Among 13 crystals of space group I-4m2, we want one with a transverse speed of sound of 1.691 km/s, give or take 0.040 km/s. The calculations use Stillinger-Weber in LAMMPS 22 Jul 2025 and treat one candidate per run.

We start from the mean nearest-neighbour distance of the candidates, taken from earlier calculations and collected in the table below.

```
candidate   mean nearest-neighbour distance (Å)
Hg5TeSe4                                  2.654
Zn8Te4SeS3                                2.458
Zn2HgSe2S                                 2.450
ZnHg2S3                                   2.446
Hg7Se2S5                                  2.553
Cd3Se2S                                   2.579
Zn4CdS5                                   2.367
Zn2HgS3                                   2.382
ZnHg2Te3                                  2.725
Zn8Te4Se3S                                2.490
Hg3TeS2                                   2.586
CdHg4S5                                   2.534
ZnHg2Se3                                  2.552
```

Earlier results for crystals of space group I-4m2 show that those with a larger mean nearest-neighbour distance mostly have a lower transverse speed of sound. This guides which candidate to try next. The search begins with CdHg4S5, whose transverse speed of sound is 1.956 km/s. That is too high, so the next candidate has a larger mean nearest-neighbour distance: Hg3TeS2, with 2.586 Å. It gives 1.500 km/s. From a straight line through the last two points, the target should lie near a mean nearest-neighbour distance of 2.564 Å. Among the remaining candidates, Hg7Se2S5 (2.553 Å) is closest, and it yields 1.688 km/s. Since this matches 1.691 km/s within the tolerance, the search ends with this crystal.